Matching a wanted maximum zone-centre phonon frequency without LO shift within crystals that contain silver

Among 13 crystals that contain silver, one with a maximum zone-centre phonon frequency without LO shift of 187.14 cm⁻¹, within 7.00 cm⁻¹, is sought. Calculations use PET-OMat-S in UPET, for one candidate at a time.

For all candidates, the mean atomic mass is known in advance. It is given below.

```
candidate     structure  mean atomic mass (u)
LiIn2AgS4           I-4                  59.1
In5Ni2Ag2Bi        P3m1                 111.6
CoAg2SiTe4          I-4                 101.6
Ni2Cu3Ag4Sn3       P3m1                  91.3
SrAg4SbP            R3m                  96.0
Ti2Cu5AgMo2        P4mm                  71.3
AgAuSn2            P3m1                 135.6
Y2AgAuSb4         P-4m2                 121.2
Ni2AgSn           F-43m                  86.0
Y3Ag4               R-3                  99.7
Co2AgIr          P4/mmm                 104.5
Na2AgN           P4/mmm                  42.0
InCoAgSb         Pmn2_1                 100.8
```

Earlier work on crystals that contain silver shows a trend. A higher mean atomic mass mostly comes with a lower maximum zone-centre phonon frequency without LO shift. The next candidate is chosen with this in mind. The first candidate is Ti2Cu5AgMo2. Its maximum zone-centre phonon frequency without LO shift comes out at 278.11 cm⁻¹. The value exceeds the target. A higher mean atomic mass is called for. Ni2Cu3Ag4Sn3 has 91.3 u and gives 172.66 cm⁻¹. The last two results suggest, on a straight line, a mean atomic mass of about 88.6 u. So Ni2AgSn comes next, with 86.0 u. It gives 188.00 cm⁻¹. This meets the target of 187.14 cm⁻¹, so the search ends here.